The aim is to find, among 12 crystals of space group P-3m1, one with a mean nearest-neighbour distance of 3.07 Å, to within 0.03 Å. Candidates are calculated one after another with PET-OMat-S, using UPET. The table below gives the known mean atomic mass of each candidate.

| candidate | mean atomic mass (u) |
|---|---|
| ZrCrN2 | 42.8 |
| Ga2O3 | 37.5 |
| Ta2MoC3 | 82.3 |
| Al6Cu2Ru | 43.3 |
| Hf3Ti3Al2C4 | 65.1 |
| Nb4BPTe2 | 83.6 |
| Ge2SnTe3 | 107.8 |
| Ba2ZrHfTe6 | 131.0 |
| NbW2 | 153.5 |
| Cu2AuSn3 | 113.4 |
| TiAl2Ni3 | 46.3 |
| HfCrSb2 | 118.5 |

For crystals of space group P-3m1, earlier results suggest that mean atomic mass and mean nearest-neighbour distance rise together: a higher mean atomic mass usually means a larger mean nearest-neighbour distance. This is how the candidates are chosen.

Candidate 1 is TiAl2Ni3. The calculation gives 2.52 Å.

The result is too low. We move to a crystal with a higher mean atomic mass, Ge2SnTe3 (107.8 u), which gives 3.04 Å.

The result is within the tolerance. This is the crystal we were searching for.